We look for the strain along [010] under uniaxial stress that gives Si2Ge3Sn (Imm2) a mean nearest-neighbour distance of 2.4553 Å, within 0.0009 Å. Each run is a SevenNet-l3i5 calculation in SevenNet. Runs were possible at a fixed set of settings only. These were -3, -2, -1 and 0 %.

The search begins at -2 %, with a result of 2.4489 Å. It is known that stretching a crystal usually moves its atoms apart. With the value too low, the search turns to 0 %. The result there is 2.4610 Å. A linear estimate puts the target at roughly -0.9 %. We try -1 %, the nearest setting, and get 2.4548 Å. That is within the tolerance, and the search ends.